We want the biaxial strain in the (110) plane at which the volume per atom of Li2VCuS4 (P-42m) comes to 24.6 Å³, give or take 0.1 Å³, and we are finding it with PBE in GPAW. For now, the set of settings we can run is limited to -1, 0, +1 and +2 %.

First up is the run at 0 %, which gives 24.4 Å³.
Our current value is too low, and stretching a crystal usually gives it more volume. That tells us which side to search, so the next setting was +1 %, giving 24.6 Å³.
This meets the target of 24.6 Å³ within the tolerance, and the search is finished.